Among 12 crystals of space group Cm, we looked for one with a maximum zone-centre phonon frequency without LO shift of 370.1 cm⁻¹, allowing 30.0 cm⁻¹, and evaluated the candidates one by one with PET-MAD-S 1.6 in UPET 0.3.1. For each candidate the mean nearest-neighbour distance is already known from earlier calculations:

| candidate | mean nearest-neighbour distance (Å) |
|---|---|
| GaIn4BN6 | 1.87 |
| Zr2Hf2SeS7 | 2.56 |
| Ga6Sb3As2P | 2.48 |
| Al3In3As5P | 2.49 |
| HfSi3Ge2C2 | 2.06 |
| Si3GeC2 | 1.98 |
| Si7C5 | 1.87 |
| Ga4Se2SI | 2.57 |
| AlIn3B2P6 | 2.18 |
| Ge7Pb3 | 2.57 |
| TaW2Mo2 | 2.74 |
| LiPSe2 | 2.35 |

Earlier results for crystals of space group Cm show that those with a larger mean nearest-neighbour distance mostly have a lower maximum zone-centre phonon frequency without LO shift, which guides the choice among these candidates.

1. The search began with Zr2Hf2SeS7, with a result of 321.6 cm⁻¹.
2. The value is below the target, and the next candidate therefore has a smaller mean nearest-neighbour distance. For Al3In3As5P, with 2.49 Å, the result is 385.0 cm⁻¹.

With this the target of 370.1 cm⁻¹ is met within the tolerance, and this crystal is the answer.